## Finding the biaxial strain in the (0001) plane that gives AlGa2As2N (P3m1) a chosen in-plane stress

The aim here is to find the biaxial strain in the (0001) plane at which the in-plane stress of AlGa2As2N (P3m1) reaches 2.5 GPa, to within 0.2 GPa. This was done with calculations using PET-OMAD-S in UPET. Only a fixed set of settings was available for the calculations, namely -1.5, -0.75, +0.75 and +1.5 %, so the answer has to be one of these.

A first run was made at −0.75 %, and the result is −1.1 GPa. It is known that more stretching needs more tensile stress. As the result up to this point was too low, this pointed towards +1.5 %, which gave 2.4 GPa. This is within the tolerance, so the search ended here.